We seek the strain along [110] under uniaxial stress at which Ba2TiSnO6 (P4/mmm) has a band gap of 2.173 eV (tolerance 0.008 eV). The band gap is calculated with LAK, using VASP. Only 0, +1.5, +3 and +4.5 % may be used as settings for the runs.

We start at 0 % and obtain 2.320 eV.

The first run, at the outermost setting, gave a value that is too high. With that, the search can only move in one direction. Next comes +1.5 %, with a result of 2.290 eV.

Continuing in the same direction, at +3 % the result is 2.232 eV.

A linear estimate from the last two runs puts the target near +4.5 %. We take the closest setting, +4.5 %, and obtain 2.169 eV.

This meets the target: at +4.5 % the value is 2.169 eV, against 2.173 eV, after four runs.